We have 12 crystals of space group Pmmm that contain gallium and want one with a formation energy of -0.4191 eV/atom, give or take 0.0100 eV/atom. The formation energy is obtained from PBE calculations in CP2K 2026.2, for one candidate after another. The mean atomic mass is already known for every candidate and is listed below.

| candidate | mean atomic mass (u) |
|---|---|
| Ti2AlGa | 48.1 |
| HfTaGa4 | 106.4 |
| LiGaS2 | 35.2 |
| HfVGa4 | 84.7 |
| ScGa2InN4 | 44.4 |
| GaNi2Cu2Ag3 | 79.7 |
| HfTiGa4 | 84.2 |
| HfNbGa4 | 91.7 |
| Al2GaInNi4 | 59.2 |
| Ti4Al3Ga | 42.8 |
| Zr4Al3Ga | 64.4 |
| Zn2GaInNi4 | 68.8 |

The choice is guided by what earlier results show for crystals of space group Pmmm that contain gallium, namely that a higher mean atomic mass mostly comes with a higher formation energy. We calculate HfTiGa4 first and obtain -0.3253 eV/atom. Too high. The next candidate, Zn2GaInNi4, has a lower mean atomic mass (68.8 u) and gives -0.1897 eV/atom. Contrary to the rule of thumb, Zn2GaInNi4 takes us further from the target. The mean atomic mass is clearly not the only factor, and the search goes on. To bring the value down, we pick ScGa2InN4, whose mean atomic mass of 44.4 u is lower. This yields -0.3303 eV/atom. That is too high, so next we take a crystal with a lower mean atomic mass: LiGaS2, whose mean atomic mass is 35.2 u. It gives -0.6214 eV/atom. The linear estimate from the last two results places the target near a mean atomic mass of 41.6 u. The closest remaining candidate is Ti4Al3Ga, at 42.8 u, which yields -0.4255 eV/atom. This is the crystal we were looking for, and the search ends here.